How the pressure sets the lattice parameter c of Er2BiO2 (I4/mmm)

We want to find the pressure at which the lattice parameter c of Er2BiO2 (I4/mmm) reaches 13.551 Å, within 0.040 Å. To answer this, we run MACE-MPA-0 calculations in MACE. Keep in mind that runs are possible at 0, 4, 8 and 12 GPa and at no other settings.

We start with 0 GPa and obtain 13.867 Å.

The result is too high. Physics helps with the next choice here: pressure usually shortens the lattice parameters. Following this, we move to 8 GPa, which gives 13.266 Å.

A linear estimate from the last two runs points to about 4.2 GPa. The nearest setting we can use is 4 GPa, and it gives 13.572 Å.

The result is within the tolerance of the target value, so no further runs are needed. In total the search took three runs.

The following table gathers every run discussed so far, listed in the order in which they were performed.

| pressure (GPa) | c (Å) |
|---|---|
| 0 | 13.867 |
| 8 | 13.266 |
| 4 | 13.572 |